Search over biaxial strain in the (11-20) plane for a set density of ZrAlNi (P-62m)

The question is which biaxial strain in the (11-20) plane brings the density of ZrAlNi (P-62m) to 6.09 g/cm³, within 0.01 g/cm³. Calculations with PET-MAD-S 1.6 in UPET answer it. Runs are possible only at -1, 0, +1 and +2 %.

Run one is at −1 %. It gives 6.22 g/cm³.

The value so far is too high. It is known that stretching a crystal usually lowers its density. This points to +1 %. The run there gave 6.09 g/cm³. The value falls inside the tolerance. The search took two runs in all.